We want to find the biaxial strain in the (0001) plane that brings the density of ZrSiC2 (P3m1) to 4.66 g/cm³, give or take 0.01 g/cm³, using LDA in CP2K 2026.2. Runs can be done at -2, -1, 0, +1 and +2 %, but not at any setting in between or beyond.

The first run, at 0 %, gives 4.64 g/cm³.

The current result is too low. Given that stretching a crystal usually lowers its density, the setting −1 % is the sensible next step, and it yields 4.70 g/cm³. The target of 4.66 g/cm³ sits between the results of two neighbouring settings, −1 % and 0 %, but neither result is close enough. 0 % is the nearer of the two, with 4.64 g/cm³. Joining the two results with a straight line gives an estimate of about −0.3 %.